## Finding the right strain along [0001] under uniaxial stress for a chosen minimum direct gap in InAlN2 (P3m1)

The aim is to find the strain along [0001] under uniaxial stress that gives InAlN2 (P3m1) a minimum direct gap of 1.214 eV, within 0.030 eV. This is worked out with a series of calculations using G0W0@PBE in VASP. These calculations start from structures that had already been relaxed with another method, PBEsol. The choice is limited to the settings that can actually be calculated, namely -3, -1.5, 0, +1.5 and +3 %.

The search opens at 0 %, with a result of 1.380 eV. The value is above the target, and it is not yet clear which way the setting should change. At -3 % the result is 1.647 eV. The linear estimate from the last two runs is about +1.9 %. The nearest setting to that is +1.5 %, and the run there gives 1.214 eV. This meets the target of 1.214 eV within the tolerance, so no further runs are needed. In all, the search took three runs.